### Volume per atom of Na2CuF4 (P2_1/c) as a function of biaxial strain in the (010) plane

This search seeks the biaxial strain in the (010) plane at which the volume per atom of Na2CuF4 (P2_1/c) equals 12.095 Å³ within 0.030 Å³, computed with r2SCAN in VASP. The accessible settings are restricted to -1.2, 0, +1.2 and +2.4 %.

We begin at 0 % and obtain 11.901 Å³.

The result so far is too low. Given that stretching a crystal usually gives it more volume, +2.4 % is run next and yields 12.191 Å³.

Linear estimation puts the target at about +1.6 %. The nearest setting available is +1.2 %, giving 12.036 Å³.

The neighbouring settings +1.2 % and +2.4 % bracket the target of 12.095 Å³, but neither result is within tolerance. The closest is +1.2 %, with 12.036 Å³. Linear interpolation between the two reaches the target at about +1.7 %.